## Screening crystals of three elements for a target band gap

There are 8 crystals of three elements. We need one with a band gap of 5.128 eV within 0.100 eV. Each candidate is run separately with G0W0@PBEsol in VASP 6.6.1. All geometries come from a prior relaxation with PBEsol. The search starts from the known mean atomic mass of each crystal, listed here.

```
candidate          mean atomic mass (u)
AlB3N4 (P-43m)                     14.4
Cs2TiCl6 (Fm-3m)                   58.5
B3BiO6 (C2)                        33.7
KZnSb (P-6m2)                      75.4
Al3Sb2P (I-4m2)                    59.2
ScAlO3 (P6_3/mmc)                  24.0
ScAlN2 (R-3m)                      25.0
NaGaSe2 (I-42d)                    62.7
```

Earlier results for crystals of three elements show that a higher mean atomic mass mostly goes with a smaller band gap. This guides the choice.

1. Start: KZnSb, with a band gap of 1.149 eV.
2. The result is below target. We move to a lower mean atomic mass and pick ScAlN2 (25.0 u). Result: 1.969 eV.
3. Below target. Next candidate: AlB3N4, whose mean atomic mass is lower at 14.4 u. Result: 5.140 eV.

That matches the target of 5.128 eV. This is the crystal sought.